This study searches for the biaxial strain in the (001) plane that brings the band gap of Sr2TiSnO6 (Fm-3m) to 3.202 eV, to within 0.006 eV, using PBEsol calculations in VASP. Only the settings -2, -1, 0, +1 and +2 % were available for the runs.

A first calculation at 0 % returns 3.159 eV. To learn which way the value moves, a second run is made at +2 %, since the result so far is too low. This run gives 2.978 eV. Turning back past the earlier setting, the next run at −1 % yields 3.184 eV, as the previous step moved away from the target. The last step brought the value closer but not far enough, so −2 % is tried next, with a result of 3.213 eV. Both neighbouring settings, −2 % and −1 %, miss the tolerance, although the target of 3.202 eV lies between their results. The search therefore reports −2 % as the closest, with 3.213 eV. Interpolating linearly between the two results gives an estimate of about −1.6 %.